The biaxial strain in the (100) plane needed for a chosen mean nearest-neighbour distance in CoPtRuSi6 (Imm2)

The question is at which biaxial strain in the (100) plane the mean nearest-neighbour distance of CoPtRuSi6 (Imm2) reaches 2.341 Å, within 0.001 Å. We answer it with LAK calculations in VASP. Only -0.75, 0, +0.75 and +1.5 % are possible settings for a run here.

At 0 % the result is 2.332 Å.

So far the result is too low. The physics helps here: stretching a crystal usually moves its atoms apart. Following that, we run +0.75 % and obtain 2.341 Å. That lands within the tolerance around the target 2.341 Å, and we stop.